## Finding the strain along [010] under uniaxial stress that gives PdPtGe2 (P2_1/m) a target mean nearest-neighbour distance

The task is to find the strain along [010] under uniaxial stress that gives PdPtGe2 (P2_1/m) a mean nearest-neighbour distance of 2.4836 Å, to within 0.0004 Å. The runs use PBEsol in GPAW. Calculations are available only at the following settings: -3, -1.5, 0, +1.5 and +3 %.

The first run, at 0 %, gives 2.4869 Å. The value is above the target, but the direction is not yet known, so we try +1.5 %. This gives 2.4851 Å.

From the last two runs, a linear estimate gives about +2.8 %. The closest available setting, +3 %, yields 2.4836 Å. This lies within the tolerance of the target, so the search ends after three runs.